This report tracks a search: we vary the biaxial strain in the (010) plane for V3B4 (Immm) until its mean nearest-neighbour distance reaches 1.976 Å within 0.003 Å, calculating with PET-MAD-S 1.6 in UPET. At present the workflow accepts just the settings -2, -1, 0, +1 and +2 %.

The first result is 1.950 Å, at 0 %. The current value is too low, and stretching a crystal usually moves its atoms apart. The next run therefore uses +1 % and returns 1.962 Å. By a linear estimate, the target lies at about +2.2 %. The run at +2 %, the nearest available setting, gives 1.975 Å. The result matches 1.976 Å within the tolerance, and the search stops after three runs.